### Which pressure gives MgSc2GeO6 (P2_1/c) the lattice parameter a we want?

I want the lattice parameter a of MgSc2GeO6 (P2_1/c) to come to 4.96 Å, within 0.01 Å, and I search for the pressure that achieves this with PBEsol calculations in the unnamed code. Keep in mind that the calculations cover just 0, 5, 10 and 15 GPa. Values in between were not computed.

I start at 0 GPa and get 5.00 Å. The current result is too high. I use the fact that pressure usually shortens the lattice parameters to choose the side, and run 5 GPa. The result is 4.96 Å. That is close enough to 4.96 Å, and the search ends.